The aim is to establish the biaxial strain in the (0001) plane for which the density of BaSrTi2O6 (R3m) lies within 0.02 g/cm³ of 5.47 g/cm³. To this end, runs at several settings were made with PBEsol+SOC in the unnamed plane-wave code. Calculations can be performed only at the following settings: -2, -1, 0, +1 and +2 %.

The first run, at -2 %, gives 5.82 g/cm³. The next run uses -1 % and gives 5.74 g/cm³. This setting was chosen because the value so far was too high, and stretching a crystal usually lowers its density.

A linear estimate from the last two results places the target near +2.4 %. The run is therefore made at +2 %, the closest setting available, and yields 5.47 g/cm³. The deviation from the target is within the tolerance, and the search ends here.